**Screening crystals of three elements by bulk modulus**

Using MACE-MPA-0 in MACE, candidates among 9 crystals of three elements are calculated one by one until one has a bulk modulus within 6.0 GPa of 66.6 GPa.

Known mean nearest-neighbour distances of the candidates, from earlier calculations, are listed below.

| candidate | structure | mean nearest-neighbour distance (Å) |
|---|---|---|
| ZrSnTe | P4/nmm | 3.0062 |
| NiPd7B4 | Cm | 2.0852 |
| LaLuO3 | C2/m | 2.2540 |
| Cu3Pd3Sn2 | Pmm2 | 2.7351 |
| Na6Te5O | P31m | 2.6908 |
| Tl3I2Br | P-6m2 | 3.4948 |
| CaZn5O6 | P3m1 | 2.0257 |
| CoNiCu2 | Pmm2 | 2.4894 |
| Al2CuRh | P2/m | 2.5608 |

To choose the next candidate, use the trend seen earlier for crystals of three elements: those with a larger mean nearest-neighbour distance mostly have a lower bulk modulus.

For Cu3Pd3Sn2, the first candidate, the calculation gives 117.6 GPa. Too high. Next is ZrSnTe, chosen for its larger mean nearest-neighbour distance of 3.0062 Å, and it gives 87.2 GPa. That is too high, so a crystal with a larger mean nearest-neighbour distance comes next: Tl3I2Br, with a mean nearest-neighbour distance of 3.4948 Å. It gives 13.7 GPa. Based on the results so far and the search rule, the mean nearest-neighbour distance of the wanted crystal should lie between 3.0062 Å and 3.4948 Å. None of the untried candidates has a value there, so the search stops without a result. The closest value, 87.2 GPa, belongs to ZrSnTe.